# Tuning the minimum direct gap of AlAgO2 (P6_3/mmc) by thickness of a film with (10-10) faces

Which thickness of a film with (10-10) faces gives AlAgO2 (P6_3/mmc) a minimum direct gap of 2.2 eV? The tolerance is 0.1 eV. Runs with PBEsol in VASP settle this. Runs are available only at the following settings: 5, 7.5, 10 and 12.5 Å.

Run one is at 10 Å. It gives 2.0 eV. The target is higher. With one run only, the way to go is unclear. The next run is at 12.5 Å. It gives 1.9 eV. The value moved away from the target. A run at 7.5 Å, on the other side, is made next. Its result is 2.2 eV. This value counts as a match for the target of 2.2 eV. The search ends here.